We want to find, among 8 crystals that contain gallium, one with a volume per atom of 32.172 Å³ give or take 0.500 Å³. Each candidate is calculated in turn using VASP with r2SCAN. Each candidate's mean atomic mass is available from the outset and is listed below.

| candidate | mean atomic mass (u) |
|---|---|
| ScGaIn2N4 (I-4m2) | 50 |
| Zn2GaCuSe4 (R3m) | 72 |
| AlGa2P3 (Cm) | 43 |
| GaBi (wurtzite) | 139 |
| Ga3InSb4 (Pm-3m) | 101 |
| Al3GaIn6P10 (C2) | 57 |
| ScAl3Ga2N6 (Cm) | 29 |
| ZnGa2SnN4 (Pm) | 47 |

Among crystals that contain gallium, a higher mean atomic mass has mostly gone with a larger volume per atom in earlier results, and the search uses this to choose candidates.

For ScAl3Ga2N6, the first candidate, we get 11.363 Å³. That is too low, so we move to a crystal with a higher mean atomic mass: GaBi, at 139 u. It gives 32.062 Å³. This crystal meets the target within the tolerance. The search took two runs in total.